Screening of crystals that contain gallium for effective hole mass

The objective is to find, among 11 crystals that contain gallium, a crystal whose effective hole mass is 0.16 mₑ within 0.02 mₑ. Each candidate is calculated separately with PBEsol in GPAW.

Earlier calculations provide the band gap for each candidate. These values are given in the following table.

| candidate | band gap (eV) |
|---|---|
| Al5GaSb3As3 (Pm) | 0.5 |
| Ga2CS (R3m) | 0.8 |
| SrAlGaSe4 (P4/nbm) | 1.6 |
| AlGa3In2P6 (Cm) | 1.2 |
| AlGaAg2Te4 (I-4) | 0.7 |
| AlGa2SbAs2 (Cm) | 0.6 |
| Ga3AlAs4 (Amm2) | 0.6 |
| GaIn3S6 (R3) | 0.4 |
| GaAg2BS4 (I-4) | 1.5 |
| Ga3InS4 (Pm) | 1.7 |
| Al2GaP3 (I-4m2) | 1.5 |

Among crystals that contain gallium, a larger band gap has in earlier results mostly gone with a larger effective hole mass. The choice of candidates is guided accordingly.

Starting with AlGa3In2P6, the calculation yields an effective hole mass of 0.27 mₑ. Since the result exceeds the target, the next candidate should have a smaller band gap. This is Ga2CS (0.8 eV), which gives 0.28 mₑ. Against the expected tendency, Ga2CS gives a result further from the target. The band gap evidently does not determine the outcome on its own, and the search proceeds. To lower the result, the next crystal has a smaller band gap: Ga3AlAs4, at 0.6 eV. Its calculation gives 0.10 mₑ. Using a linear estimate from the last two results, the target corresponds to a band gap of about 0.7 eV. AlGaAg2Te4 is closest with 0.7 eV, and its calculation yields 0.16 mₑ. The crystal sought has thus been found after four runs.